Finding the strain along [1-100] under uniaxial stress that gives SiC (P6_3mc) a chosen mean nearest-neighbour distance

The question is this. At which strain along [1-100] under uniaxial stress does the mean nearest-neighbour distance of SiC (P6_3mc) reach 1.882 Å, within 0.001 Å? We answer it with calculations using PET-OMAD-S in UPET 0.3.1. The choice is restricted. Runs are possible at -1, -0.5, 0, +0.5 and +1 %, and not at values in between.

The first run, at 0 %, gives 1.886 Å.

Here the result is too high. Since stretching a crystal usually moves its atoms apart, we can tell where to look rather than guess. The next run uses −0.5 %, and it yields 1.882 Å. We are now within the tolerance, and the search is complete.